Task: among 12 crystals of space group Cm that contain selenium, find one with a mean nearest-neighbour distance of 2.39 Å ± 0.02 Å. Candidates are calculated one by one with PBE+D3(BJ) in CP2K 2026.2.

Already available for all candidates is the mean atomic mass:

```
candidate,mean atomic mass (u)
Li3PSeS3,28
Cd3Te2Se,112
Cd6TeSe2S3,88
Cu2GeSe3,73
Ge2Se3S,69
Cd3TeSeS,96
Ge2SeS3,53
MgZn2CdSe4,73
Cd3Se2S,88
BiSb3Te4Se2,124
Zn2TeSe,84
Zn3CdTe2SeS,84
```

Previous results show that, for crystals of space group Cm that contain selenium, the mean atomic masses and mean nearest-neighbour distances mostly rise together: a higher mean atomic mass goes with a larger mean nearest-neighbour distance. The choice was made accordingly. Starting with Zn2TeSe, a mean nearest-neighbour distance of 2.51 Å is obtained. Too high. Next is Ge2Se3S, whose mean atomic mass is lower (69 u). Result: 2.33 Å. Since the result is too low, Cu2GeSe3 follows, its mean atomic mass being higher at 73 u. It gives 2.39 Å. The crystal sought is therefore this one. No further candidates were examined.